At which pressure does the density of Al2SiO5 (P-1) reach 3.727 g/cm³, to within 0.004 g/cm³? Calculations with r2SCAN in VASP can answer that. Not every setting is open to calculation. Runs can be carried out at 0, 1.5, 3 and 4.5 GPa only.

At 0 GPa, the starting point, the result is 3.671 g/cm³. The result so far is too low, and physics points the way: pressure raises the density. Moving accordingly to 1.5 GPa gives 3.699 g/cm³.

Drawing a straight line through the last two results points to roughly 3.0 GPa. The closest setting on offer, 3 GPa, yields 3.727 g/cm³. Done: 3 GPa gives 3.727 g/cm³, which meets the target after three runs.

The table that follows gathers every run in this search, from first to last.

```
pressure (GPa)  density (g/cm³)
0                         3.671
1.5                       3.699
3                         3.727
```